At what biaxial strain in the (001) plane does the minimum direct gap of PtSnS4 (C2/m) reach 1.201 eV, within 0.010 eV? Calculations with PBE+D3(BJ) in GPAW answer this. Only -1.5, 0, +1.5 and +3 % are open to calculation.

A first calculation at +1.5 % gives 1.159 eV. The value is too low, and one point gives no direction. A second run at +3 % gives 1.103 eV. A linear estimate from the last two points gives about +0.4 %. We run the closest available setting, 0 %, and get 1.232 eV. No available setting works. The results for 0 % and +1.5 % straddle the target of 1.201 eV, yet neither is within the tolerance. We report 0 %, which gives 1.232 eV. A linear estimate places the target at about +0.6 %.

Here are all the runs, in the order they were done.

| strain (%) | minimum direct gap (eV) |
|---|---|
| 1.5 | 1.159 |
| 3 | 1.103 |
| 0 | 1.232 |